Which of 17 crystals of four elements has a band gap of 4.5 eV, within 0.1 eV? We calculate the band gap for one candidate at a time, with HSE06@PBE in GPAW. The structures used here come from an earlier relaxation with PBEsol. The table gives the known mean atomic mass of each candidate.

\begin{tabular}{lr}
\hline
candidate & mean atomic mass (u) \\
\hline
Rb2SrZnF6 (P4/mmm) & 44 \\
Y2GaInO6 (R3) & 46 \\
Tl2SnPbI6 (P4/mmm) & 150 \\
Al4GaInP6 (P3m1) & 40 \\
Sr2ZnMoO6 (I4/m) & 43 \\
Cd3Br3ClF2 (Fmm2) & 72 \\
ZnCdTeSe (R3m) & 96 \\
RbLiBi2O6 (R3) & 61 \\
ZrHfPb2O6 (I4mm) & 78 \\
Mg2Ge5SnO8 (Pm) & 41 \\
Al2Ga3InAs6 (P31m) & 69 \\
CaY2Te2Se2 (P2/m) & 90 \\
K2InAgF6 (Fm-3m) & 41 \\
MgCd2HgSe4 (Cm) & 96 \\
KTa2AgO6 (R32) & 60 \\
Na4SrSe2I2 (P4/mmm) & 66 \\
AlGaB2N4 (Amm2) & 22 \\
\hline
\end{tabular}

The mean atomic mass helps us here. In earlier results for crystals of four elements, crystals with a higher mean atomic mass mostly had a smaller band gap. Our first choice is K2InAgF6. The calculated band gap is 3.4 eV. The result is too low. A crystal with a lower mean atomic mass should help. We choose AlGaB2N4, at 22 u, and get 4.5 eV. This is the crystal we want. It took two runs to find it.